The aim is to find, among 12 antimony-doped crystals that contain silicon, a crystal whose substitution energy is 1.51 eV to within 0.20 eV. The substitution energy was computed with SevenNet-l3i5 in SevenNet 0.13.0, one candidate at a time.

From earlier calculations, the distance to the site's neighbours of each candidate is known. We list these values here.

```json
[
  {"candidate": "Si3N4", "crystal structure": "P31c", "defect": "Sb-doped, cell of 28 atoms", "mean distance to neighbours (Å)": 2.001},
  {"candidate": "Si4Ge3Sn", "crystal structure": "P3m1", "defect": "Sb-doped, cell of 32 atoms", "mean distance to neighbours (Å)": 2.613},
  {"candidate": "Si6Ge3Sn2C", "crystal structure": "P1", "defect": "Sb-doped, cell of 48 atoms", "mean distance to neighbours (Å)": 2.711},
  {"candidate": "SiGe2Pb", "crystal structure": "P-4m2", "defect": "Sb-doped, cell of 32 atoms", "mean distance to neighbours (Å)": 2.680},
  {"candidate": "Si7Sn", "crystal structure": "I-42m", "defect": "Sb-doped, cell of 32 atoms", "mean distance to neighbours (Å)": 2.614},
  {"candidate": "SiGeSn2O8", "crystal structure": "Cmmm", "defect": "Sb-doped, cell of 24 atoms", "mean distance to neighbours (Å)": 2.065},
  {"candidate": "CoNi3Si8", "crystal structure": "Pm-3m", "defect": "Sb-doped, cell of 24 atoms", "mean distance to neighbours (Å)": 2.455},
  {"candidate": "CaIn2Si2", "crystal structure": "Cmm2", "defect": "Sb-doped, cell of 30 atoms", "mean distance to neighbours (Å)": 2.954},
  {"candidate": "TiTaSi4", "crystal structure": "Amm2", "defect": "Sb-doped, cell of 30 atoms", "mean distance to neighbours (Å)": 2.797},
  {"candidate": "SiC", "crystal structure": "wurtzite", "defect": "Sb-doped, cell of 48 atoms", "mean distance to neighbours (Å)": 2.402},
  {"candidate": "MoSi4C5", "crystal structure": "P3m1", "defect": "Sb-doped, cell of 40 atoms", "mean distance to neighbours (Å)": 2.090},
  {"candidate": "RuSi", "crystal structure": "CsCl type", "defect": "Sb-doped, cell of 32 atoms", "mean distance to neighbours (Å)": 2.638}
]
```

For antimony-doped crystals that contain silicon, earlier results indicate that the substitution energy is mostly lower where the distance to the site's neighbours is larger. The choice of candidates follows this trend.

Starting with Sb-doped Si4Ge3Sn, we obtain a substitution energy of 0.45 eV. Since the result is too low, we moved to a smaller distance to the site's neighbours and calculated Sb-doped CoNi3Si8 (2.455 Å), obtaining 1.49 eV. The search is complete: this is the crystal being looked for.